The aim was to find the strain along [0001] under uniaxial stress at which the minimum direct gap of Sc2AlInN4 (R-3m) reached 2.04 eV, within 0.01 eV. This was answered with PBEsol calculations in FLEUR MaX-R8.1. No runs were possible between or beyond the listed settings, which were -2, -1, 0, +1 and +2 %.

A first run at −1 % gave 2.09 eV. The result exceeded the target, but a single run gave no direction. A second run at 0 % gave 2.04 eV. The value lay within the tolerance, which ended the search.